Screening of crystals of space group P-3m1 by degree of spin polarisation near the Fermi level

To find which of 8 crystals of space group P-3m1 has a degree of spin polarisation near the Fermi level of 29.90 % within 2.00 %, calculations with r2SCAN+rVV10 in the unnamed code were carried out candidate by candidate. The following table gives the mean nearest-neighbour distance of the candidates, taken from earlier calculations.

| candidate | mean nearest-neighbour distance (Å) |
|---|---|
| CrTe2 | 2.6978 |
| Ga2Fe2O5 | 1.9325 |
| BaEuSi4 | 2.6543 |
| Ga2Fe2Te5 | 2.6532 |
| Ga2Fe2Se5 | 2.4459 |
| CrGa2S4 | 2.2962 |
| VSnSe4 | 2.6121 |
| Ga2CoS4 | 2.2683 |

In the search, use was made of the tendency, seen in earlier results for crystals of space group P-3m1, of a larger mean nearest-neighbour distance to go mostly with a lower degree of spin polarisation near the Fermi level.

The first candidate is Ga2Fe2Te5, whose degree of spin polarisation near the Fermi level was calculated as 63.20 %. A crystal with a larger mean nearest-neighbour distance was needed after this high value, and CrTe2, at 2.6978 Å, was calculated, giving 29.57 %. With this, the sought crystal was found after two runs in total.